The target is an extinction coefficient at 193 nm of 1.319 for MoO3 (P2_1/m), to within 0.005. The setting varied is biaxial strain in the (001) plane, and each run uses r2SCAN+rVV10 in VASP. Calculations are available only at the following settings: -1.5, -1, -0.5 and 0 %.

At 0 %, the starting point, the result is 1.274. Too low a value at the very first setting, which lies at one end of the range, leaves settings on one side only. Of these, −0.5 % is tried next and gives 1.320. With that, the result lies within the tolerance, and the search stops after two runs.